**Minimum direct gap across crystals of space group R3m: locating a target value**

The candidates are 12 crystals of space group R3m, and the target is a minimum direct gap of 1.3 eV, within 0.1 eV. Calculations with LDA (VWN) in FLEUR treat them one at a time. Before these calculations, the geometries were relaxed with r2SCAN+D3(BJ).

Known values of mean atomic mass for the candidates are as follows.

| candidate | mean atomic mass (u) |
|---|---|
| Sb2Te2Se | 115.5 |
| ScSbTe2Se | 100.2 |
| In2SeS | 85.2 |
| InTe | 121.2 |
| Al2SeS | 41.2 |
| WSe2 | 113.9 |
| BiSbTe3 | 142.7 |
| MoS2 | 53.4 |
| BiSbS3 | 85.4 |
| MgZnBrN | 45.9 |
| InSe | 96.9 |
| GaInTeSe | 97.8 |

The choice is guided by earlier results for crystals of space group R3m: in these, a higher mean atomic mass mostly comes with a smaller minimum direct gap.

Calculation starts with BiSbTe3, whose minimum direct gap comes out at 0.2 eV. This is too low, so a crystal with a lower mean atomic mass is next: InSe, with 96.9 u. It gives 0.2 eV. The next candidate, MgZnBrN, has a lower mean atomic mass of 45.9 u, chosen because the last result was too low. Its result is 1.3 eV. With this result the crystal sought is found, and no further candidates are examined.